Among 12 phosphorus vacancies, the target is a defect formation energy of 3.214 eV to within 0.100 eV. Calculations use PET-OMat-S+D3(BJ) in UPET 0.3.1 and treat one candidate at a time. The candidates and their maximum shifts of a host atom, as obtained in earlier calculations, are as follows.

```
candidate	crystal structure	defect	max. shift of a host atom (Å)
AlGa3AsP3	R3m	P vacancy (site 2 of 3), cell of 31 atoms	0.325
Ga5SbAsP3	R3m	P vacancy (site 2 of 3), cell of 29 atoms	0.417
AlGa3P4	P-43m	P vacancy, cell of 31 atoms	0.232
GaAlP2	R3m	P vacancy (next to 1 Al and 3 Ga), cell of 31 atoms	0.278
AlBPN	P-6m2	P vacancy, cell of 47 atoms	0.340
AlP	Pa-3	P vacancy, cell of 31 atoms	0.523
Al2In2AsP3	Cm	P vacancy (next to 1 Al and 3 In), +0.5% biaxial strain in the (001) plane, cell of 47 atoms	0.332
In2SbP	P3m1	P vacancy, cell of 35 atoms	1.431
Al2GaB3P3N3	P-62m	P vacancy, cell of 35 atoms	0.170
Al3Ga3AsP5	P3m1	P vacancy (site 5 of 5), cell of 35 atoms	0.236
LiHgP	R3m	P vacancy, +3% biaxial strain in the (111) plane, cell of 23 atoms	0.734
InP	zinc blende	P vacancy, cell of 31 atoms	0.194
```

Earlier results show a trend for phosphorus vacancies. Those whose maximum shift of a host atom is larger mostly have a lower defect formation energy, and this guides the selection.

We start with the P vacancy in GaAlP2: 3.361 eV.

The result exceeds the target. Moving to a larger maximum shift of a host atom, we take the P vacancy in AlGa3AsP3 (0.325 Å), which gives 3.234 eV.

The search ends with the P vacancy in AlGa3AsP3, whose value of 3.234 eV is within tolerance.